The aim is to identify which of 10 crystals of three elements has a mean nearest-neighbour distance of 2.30 Å, within 0.03 Å. The mean nearest-neighbour distance is calculated for one candidate at a time, using r2SCAN in VASP.

The table below gives the known mean atomic mass of every candidate.

```
candidate	structure	mean atomic mass (u)
VW2Si6	Immm	65
ZrVC2	R3m	42
Sr2AuC	Cmcm	96
Ba2HfSe4	I4/mmm	110
Al3GaS6	Cm	34
NbTlS3	Pnma	79
LuOF	R-3m	70
Na2Sn5Bi	I4/mmm	106
SiSb12O20	I23	55
VGaO2	R-3m	38
```

Previous calculations on crystals of three elements show a tendency for the mean nearest-neighbour distance to be larger when the mean atomic mass is higher. This tendency informs the choice of the next candidate.

The search begins with SiSb12O20. Its mean nearest-neighbour distance is calculated to be 1.94 Å.

Being below the target, this result points to a crystal with a higher mean atomic mass. NbTlS3, whose mean atomic mass is 79 u, gives 2.51 Å.

From the last two results, a linear estimate indicates a mean atomic mass of approximately 70 u. The next candidate is therefore LuOF (70 u), with the result 2.27 Å.

This is the crystal that was sought, and the search concludes here.